Using PET-OMAD-S in UPET, we look for the biaxial strain in the (001) plane that brings the strain normal to the plane of HfGe2 (Cmcm) to 0.4 %, within 0.1 %. Calculations are available at -1, -0.5, +0.5 and +1 % and at no other settings.

At -1 %, the first run gives a value of 0.9 %. To correct a value that is too high, we use the fact that a crystal that is stretched in a plane usually gets thinner across it. This leads to -0.5 %, and the run gives 0.5 %. With this result close enough to 0.4 %, the search ends after two runs.